Which biaxial strain in the (001) plane gives Ta6O (C2/m) the wanted density

The question is at which biaxial strain in the (001) plane the density of Ta6O (C2/m) reaches 16.496 g/cm³, within 0.020 g/cm³. I answered it with PBEsol calculations in VASP. We can only run the calculations at -3, -2, -1 and 0 %.

The first setting is 0 %. The result is 16.328 g/cm³. The value so far is too low. Since stretching a crystal usually lowers its density, the next run was −2 %, which gave 16.652 g/cm³. From a straight line through the last two points, the target falls at about −1.0 %. At −1 %, the nearest setting, the result is 16.491 g/cm³. This lies within the tolerance of the target, which ends the search.